### A search among crystals of three elements for a given shear modulus

A shear modulus of 10.01 GPa, within 1.00 GPa, is sought among 10 crystals of three elements, calculating the candidates one by one with MACE-MPA-0+D3(BJ) in MACE.

Earlier calculations give the formation energy of each candidate, as listed in the table below.

| candidate | structure | formation energy (eV/atom) |
|---|---|---|
| Cd4HgS5 | Cm | -0.585 |
| BaTiO3 | R3m | -3.321 |
| Sr4Sb2O | I4/mmm | -1.683 |
| MgZnI4 | P2/m | -1.101 |
| MgZn5O6 | Cm | -1.788 |
| MgZn4O5 | R3m | -1.822 |
| La2GeCl2 | R-3m | -1.820 |
| AlGaSe3 | C2/m | -0.684 |
| Cd6Te5Se | Cm | -0.389 |
| In2SbP | P-4m2 | -0.075 |

In crystals of three elements, as earlier results show, the shear modulus mostly falls as the formation energy rises, being lower where the formation energy is higher, and the choice follows this.

1. The search starts with Cd4HgS5, which gives 12.33 GPa.
2. Too high. Moving to a higher formation energy, the next candidate is Cd6Te5Se (-0.389 eV/atom), which gives 10.76 GPa.

This crystal matches the target, and the search ends here.